Here we have 15 crystals of four elements, and we look for one with a minimum optical phonon frequency of 135.54 cm⁻¹, within 4.00 cm⁻¹. The minimum optical phonon frequency is calculated for one candidate at a time with PET-OMat-S in UPET 0.3.1. From earlier calculations we already know the bulk modulus of each candidate. Here they are:

| candidate | bulk modulus (GPa) |
|---|---|
| Mg6Zn2CN (P4/mmm) | 68.2 |
| Ge2SnTe2Se (Cm) | 29.3 |
| TaW3Si7Ge (Cm) | 199.7 |
| Hf4NbCrN6 (P-3m1) | 253.4 |
| Al6CoAg4Pt (P4/mmm) | 103.4 |
| CoPtSiGe (P4mm) | 173.6 |
| HfTiVN3 (I4mm) | 248.5 |
| HfTaNbC3 (I4mm) | 275.0 |
| AlGa4P3N2 (R3m) | 96.0 |
| TiTaPt2Si4 (P2/m) | 159.3 |
| Ni3Pt3Si2Ge (P-6) | 191.4 |
| ZrFe3Mo3Sn6 (Cmm2) | 119.7 |
| ScCo3Rh3P4 (Pm) | 198.5 |
| InCu2BiSb2 (R3m) | 54.2 |
| NbPtIrMo5 (Pmm2) | 243.7 |

Earlier results tell us something useful about crystals of four elements: when the bulk modulus is higher, the minimum optical phonon frequency is mostly higher as well. This guides which candidate we pick.

1. We start with Al6CoAg4Pt. Its minimum optical phonon frequency comes out as 19.34 cm⁻¹.
2. Since the result is too low, the next candidate should have a higher bulk modulus. We take HfTaNbC3 (275.0 GPa) and get 135.93 cm⁻¹.

We have found our crystal, so the search is finished.